Finding the biaxial strain in the (001) plane that gives K2SeBr6 (Fm-3m) a wanted strain normal to the plane

Using PET-OMAD-S in UPET, the strain normal to the plane of K2SeBr6 (Fm-3m) is calculated at several values of the biaxial strain in the (001) plane until it comes to −0.5 %, within 0.1 %. The calculations are limited to -1, -0.5, +0.5 and +1 %, and no other settings are possible.

The first run, at −0.5 %, gives 0.5 %.

The value so far is too high. Since a crystal that is stretched in a plane usually gets thinner across it, the next setting should lie on the side that corrects this, so the next run uses +0.5 %. It gives −0.6 %. The result falls within the tolerance. No further runs are needed.